## Which strain along [001] under uniaxial stress gives W3MoSi5Ge3 (Cm) the mean nearest-neighbour distance we want?

Calculations with PBE, run in GPAW, are used here to find the strain along [001] under uniaxial stress that brings the mean nearest-neighbour distance of W3MoSi5Ge3 (Cm) to 2.616 Å within 0.001 Å. Runs are possible at -1.6, -0.8, 0, +0.8 and +1.6 %, and at no other settings.

The first run, at 0 %, gives 2.625 Å. The result so far is too high, and physics points the way: stretching a crystal usually moves its atoms apart. Moving accordingly to -0.8 % gives 2.616 Å. That meets the target within the tolerance, so no further runs are needed.